At which biaxial strain in the (0001) plane does the mean nearest-neighbour distance of SrAlSiH (P3m1) come to 2.1022 Å, within 0.0010 Å? This is determined below with PET-OMat-S in UPET 0.3.1. The settings considered here are restricted to -2.25, -1.5, -0.75 and 0 %.

A first calculation at 0 % gives 2.1239 Å. It is known that stretching a crystal usually moves its atoms apart. With the current value too high, the calculation was therefore repeated at -0.75 %, which yielded 2.1166 Å. From a straight line through the two most recent results, the target is expected at about -2.23 %. The run is made at -2.25 %, the nearest available setting, and gives 2.1015 Å. The search ends at -2.25 %, which gives 2.1015 Å and satisfies the target, after three runs.